Among 10 crystals that contain nitrogen, the search looks for a band gap of 1.8 eV, within 0.2 eV. Each candidate receives its own calculation with AM05 in ABINIT. Before these calculations, a relaxation with PBE fixed the crystal structures.

The following table lists the mean atomic mass of each candidate, which is already known.

```
candidate   structure  mean atomic mass (u)
NbRuN2           P3m1                    55
ScAlN2           P3m1                    25
GaN          wurtzite                    42
B2PN              R3m                    17
TcN             Pm-3m                    56
Si3GeSn2N8         Pm                    36
Si3N4          P6_3/m                    20
YScAlN3          Pmmm                    34
AlNO4             I-4                    17
AlGaPN            R3m                    35
```

For crystals that contain nitrogen, earlier results link a higher mean atomic mass to a smaller band gap in most cases. The choice of the next candidate follows this trend. TcN comes first and gives 0.0 eV. Too low. A candidate with a lower mean atomic mass follows, namely GaN at 42 u, and yields 1.7 eV. With this match, the search concludes after two runs.